## Tuning the mean nearest-neighbour distance of GeSe (single layer) through the share of Se replaced by Te

The question for GeSe (single layer) is this: at which share of Se replaced by Te does its mean nearest-neighbour distance come to 2.661 Å, within 0.010 Å? Calculations with PET-OMat-S in UPET will tell us. Here the choice is limited: a run can be performed at 0, 25, 50, 75 and 100 %, and at no other setting.

The search opens with a run at 100 %, which gives 2.738 Å. The first run was made at one end of the range of settings, and its value came out too high. Only settings on one side of it are left to try, so we turn next to 75 %, which gives 2.664 Å. That falls within the tolerance, so no further runs are needed, and the search is complete after two runs.